The question is which of 12 crystals of four elements has a transverse speed of sound of 1.7 km/s, within 0.1 km/s. I calculate the transverse speed of sound with PET-OMAD-S in UPET, one candidate at a time. For each candidate, the mean atomic mass is already known. The table gives it.

| candidate | mean atomic mass (u) |
|---|---|
| In5As2PN2 (R3m) | 78 |
| Mg6WSO12 (R-3) | 28 |
| HfTi2MoSi8 (Pm) | 50 |
| Sc3CuAu2Si3 (Amm2) | 75 |
| Sc2GaBiN4 (C2/m) | 53 |
| CaMg2C3N6 (C2/m) | 17 |
| CdCu2SnSe4 (Ama2) | 84 |
| BaCuSF (P4/nmm) | 63 |
| ZrTi3Ni4Sn4 (P-43m) | 79 |
| Ga7Sb3As3P (P1) | 79 |
| Hg2BiSbAs2 (Pm) | 147 |
| LiYZnP2 (Pmmm) | 45 |

Among crystals of four elements, a higher mean atomic mass mostly goes with a lower transverse speed of sound, according to earlier results. That guides which candidate I try.

First comes ZrTi3Ni4Sn4. Its transverse speed of sound is 3.0 km/s.

Too high, so I move to a higher mean atomic mass. Hg2BiSbAs2 has 147 u and comes out at 1.1 km/s.

That is too low, so I take a crystal with a lower mean atomic mass next: CdCu2SnSe4, whose mean atomic mass is 84 u. It gives 1.6 km/s.

This lies within the tolerance, so the search ends with this crystal after three runs.